For Ge3SnO8 (P2) I looked for the share of Ge replaced by Si that gives a formation energy of -1.9461 eV/atom, accepting a deviation of up to 0.0400 eV/atom. The calculations were done with PBEsol in Quantum ESPRESSO 7.5. My runs are limited to 0, 33.3, 66.7 and 100 %.

A first calculation at 0 % yields -1.7072 eV/atom. The first run was at the end of the setting range, and its value was too high. With only one direction left, I moved to 33.3 %, which gave -1.9521 eV/atom. That is within tolerance, so I stopped there. Exactly -1.9461 eV/atom would need about 32.5 %, interpolated between the runs.